### Finding the share of P replaced by Sb that gives B2PN (P3m1) a chosen lattice parameter a

Which share of P replaced by Sb gives B2PN (P3m1) a lattice parameter a of 3.064 Å, within 0.020 Å? We find out by calculation with PBE in CP2K 2026.2. Runs are available only at 0, 33.3, 66.7 and 100 %.

The first run, at 0 %, gives 2.899 Å.

The first run used an extreme setting. Its value is too low. Only settings on one side remain. The next run uses 33.3 %. It gives 3.007 Å.

The last step went the right way but not far enough. So the next run is at 66.7 %, further on. It gives 3.128 Å.

Consider the neighbours 33.3 % and 66.7 %. One result lies below 3.064 Å, the other above. Both lie outside the tolerance. The closer of the two is 33.3 %, at 3.007 Å. Drawing a straight line between them gives about 49 % for the target.

The table lists every run described above, in the order in which it was made.

```
share replaced (%),a (Å)
0,2.899
33.3,3.007
66.7,3.128
```